**Finding the strain along [100] under uniaxial stress that gives Al2CuO4 (Imma) its wanted mean nearest-neighbour distance**

The aim is to find the strain along [100] under uniaxial stress at which Al2CuO4 (Imma) attains a mean nearest-neighbour distance of 1.847 Å, to within 0.001 Å. Calculations with PBEsol in Quantum ESPRESSO provide the answer. We restrict the runs to -3, -2, -1 and 0 %, and no intermediate settings are computed.

Starting at −1 %, we find 1.843 Å. The value so far is too low. Since stretching a crystal usually moves its atoms apart, the search moves to 0 %, which gives 1.847 Å. With this result inside the tolerance, the search concludes.